The question here is at which pressure the density of NiAg2Sn (Pmmn) reaches 11.407 g/cm³, within 0.060 g/cm³. We answer it with PBEsol calculations in VASP. The settings available for a run are 0, 5, 10 and 20 GPa, and nothing in between.

At 0 GPa, the first calculation comes out at 10.114 g/cm³. We know that pressure raises the density. With the current value too low, the workflow steps to 5 GPa and obtains 10.495 g/cm³.

A straight line through the last two runs reaches the target at about 17.0 GPa. The nearest available setting is 20 GPa, which gives 11.381 g/cm³. Since the value is within the tolerance, the workflow stops at this point.